To find the biaxial strain in the (001) plane at which Zn4SiSn3P8 (C2) has a minimum direct gap of 0.878 eV (within 0.020 eV), calculations were run with vdW-DF3-opt2 using Quantum ESPRESSO. Before these calculations, all structures were relaxed with a different method, HSE06. The data set contains runs for -1.2, 0, +1.2 and +2.4 %, and for no other settings.

The first run, at 0 %, gives 1.081 eV. This is too high. With one run it is not yet clear which way to go, so a second run is made at +2.4 %. It gives 0.693 eV. A straight line through the last two runs reaches the target at about +1.3 %. The nearest available setting is +1.2 %, which gives 0.890 eV. This meets the target of 0.878 eV within the tolerance. The search took three runs in total.